## Finding a target net spin moment per atom among crystals that contain iron

We calculate the net spin moment per atom of 10 crystals that contain iron one by one with r2SCAN-L in VASP until one lands within 0.05 μB of 0.31 μB. The crystal structures come from an earlier relaxation with PBEsol. For each candidate, the density of states near the Fermi level is known from earlier calculations and appears in the following table.

| candidate | DOS within 0.2 eV of the Fermi level (states/eV per atom) |
|---|---|
| Ba2FePbO6 (Fm-3m) | 0.103 |
| Ga2Fe4Co (R-3m) | 0.668 |
| FeCo2Pd (P4/mmm) | 0.803 |
| Fe2Ir7 (P-31m) | 1.079 |
| FeCo2Pt (P4/mmm) | 0.836 |
| In2Fe4Co (R-3m) | 0.579 |
| FeCo2Ni (P4/mmm) | 0.805 |
| Ca2FePbO6 (I4/m) | 0.198 |
| FeCoPdPt (Pmmm) | 0.506 |
| Sr2FePbO6 (I4/m) | 0.170 |

Earlier results show a trend within crystals that contain iron. A higher density of states near the Fermi level mostly comes with a larger net spin moment per atom, which points to the next candidate.

The first calculation, for FeCoPdPt, returns a net spin moment per atom of 1.39 μB.

To bring the value down, we pick a crystal with a lower density of states near the Fermi level, Ba2FePbO6 at 0.103 states/eV per atom. It gives 0.33 μB.

That value meets the target, which identifies this crystal and ends the search.